**Finding a target density of states at the Fermi level among crystals of space group Cmmm**

Which of 14 crystals of space group Cmmm has a density of states at the Fermi level of 0.63 states/eV per atom, within 0.06 states/eV per atom? The density of states at the Fermi level is calculated with PBE in VASP, one candidate at a time.

Previous calculations provide the mean nearest-neighbour distance of each candidate. They are listed in the table below.

| candidate | mean nearest-neighbour distance (Å) |
|---|---|
| HfTa | 2.95 |
| MnW | 2.58 |
| TiNb | 2.83 |
| CoAg | 2.66 |
| NbSbSe4 | 2.62 |
| Al2GaPtRu2 | 2.59 |
| ZrVSi2 | 2.56 |
| TaNb | 2.87 |
| TaMo | 2.76 |
| NbPSe4 | 2.55 |
| TiVO4 | 1.94 |
| NbAsSe4 | 2.59 |
| TaVO4 | 2.00 |
| NbVSi2 | 2.51 |

For crystals of space group Cmmm, previous results suggest a simple guide: where the mean nearest-neighbour distance is larger, the density of states at the Fermi level is mostly higher as well. The candidates are picked with this in mind. For TaNb, the first candidate, the calculated density of states at the Fermi level is 1.42 states/eV per atom. The value is too high. A smaller mean nearest-neighbour distance should help, so NbVSi2 (2.51 Å) is next. Its result is 0.66 states/eV per atom. That is within the tolerance of the target, and this crystal is the one we wanted.